# Screening crystals of four elements for a chosen effective hole mass

Which of these 12 crystals of four elements has an effective hole mass of 0.64 mₑ, within 0.07 mₑ? We calculate the effective hole mass one candidate at a time with PBEsol in GPAW.

Earlier calculations give the band gap of each candidate. The table below lists them.

| candidate | band gap (eV) |
|---|---|
| AlGa2SbAs2 (Cm) | 0.552 |
| Si2GeSnO8 (Imm2) | 2.578 |
| NaMgCuTe2 (P-4m2) | 1.011 |
| ZnGaInTe4 (I-4) | 0.964 |
| Na6AsPSe8 (P-4) | 0.587 |
| TaNbIn2O8 (P2) | 3.353 |
| Rb2AlInSe4 (I-42m) | 2.114 |
| KAl2TlH8 (Cmmm) | 1.221 |
| HfTiCd2O6 (R3) | 2.497 |
| MgZnCd2O4 (Cm) | 0.372 |
| Cd4TeSe2S (P-42m) | 0.445 |
| YTaSi2O8 (I-4m2) | 3.436 |

We can use what is known for crystals of four elements. In earlier results, those with a larger band gap mostly had a larger effective hole mass, so that is how we pick. Starting with Si2GeSnO8, we get 1.32 mₑ. Too high, which points to a smaller band gap. KAl2TlH8, at 1.221 eV, gives 0.31 mₑ. Too low. We move to a larger band gap and take Rb2AlInSe4, with 2.114 eV, which gives 0.60 mₑ. So this crystal is the one we were looking for.